# Density across crystals of space group Pmm2 that contain arsenic

I used LDA in CP2K 2026.2 to find which of 11 crystals of space group Pmm2 that contain arsenic reaches a density of 5.797 g/cm³. The tolerance was 0.100 g/cm³, and each run covered one candidate.

This table lists the known mean atomic mass of every candidate.

```
candidate      mean atomic mass (u)
AlGaIn2Bi2As2                111.77
AlInSbAs                      84.62
Al4As3P                       45.46
Ga2In2AsP3                    67.12
VBiAs2Br2                     94.93
In4As3P                       89.38
Ga5BSb5As                     86.93
Al4As2PN                      37.84
GaIn3As2P2                    78.25
In4SbAs3                     100.73
Ga4As3P                       66.83
```

Earlier results for crystals of space group Pmm2 that contain arsenic show that those with a higher mean atomic mass mostly have a higher density. I used that to choose among the candidates.

1. The search began with Al4As3P. That gives 3.476 g/cm³.
2. The result is below the target. I moved to a crystal with a higher mean atomic mass, VBiAs2Br2 with 94.93 u. It comes out at 6.209 g/cm³.
3. The linear estimate from the last two results points to a mean atomic mass near 87.47 u. The closest remaining candidate is Ga5BSb5As, with 86.93 u. Its result is 5.772 g/cm³.

So this is the crystal that meets 5.797 g/cm³.